**Selection from films with (100) faces by ionisation energy**

Using GPAW with PBE0@PBE, the ionisation energy was computed candidate by candidate to find which of 12 films with (100) faces comes to 6.44 eV within 0.20 eV. Prior to computing the properties, each structure was relaxed with r2SCAN. From earlier calculations, the band gap is already known for every candidate. These values are collected below.

```
candidate       crystal structure    film  band gap (eV)
Ga2SeS(100)                Pmn2_1   9.3 Å            2.5
Ga3As2P(100)                I-4m2   6.0 Å            1.6
Sr2HfSnO6(100)               I4/m   8.5 Å            5.0
LaLuO3(100)                P2_1/m  11.9 Å            5.6
SrBrF(100)                 P4/nmm   6.3 Å            5.5
SnSiO4(100)               P-42_1m   4.5 Å            5.3
HfNbNO3(100)                 P2_1   5.0 Å            4.5
B3Sb2As(100)                 Imm2   7.2 Å            1.7
ZnCdTe2(100)               Pmn2_1   4.5 Å            3.9
MgSb2O6(100)             P4_2/mnm   4.7 Å            4.2
InI(100)                     Cmcm   7.1 Å            2.9
SiGeO4(100)                  Cmmm   9.2 Å            5.4
```

In earlier results for films with (100) faces, a larger band gap usually came with a higher ionisation energy. Candidates were selected with this in mind.

To begin, LaLuO3(100) is taken, giving an ionisation energy of 6.97 eV. As the value is above the target, Sr2HfSnO6(100) is chosen next for its smaller band gap of 5.0 eV, and it gives 7.68 eV. Against the expectation from the band gap, Sr2HfSnO6(100) moves the result away from the target, showing that other factors matter as well. As the value is above the target, ZnCdTe2(100) is chosen next for its smaller band gap of 3.9 eV, and it gives 6.47 eV. This crystal is therefore the one sought, and the search ends here.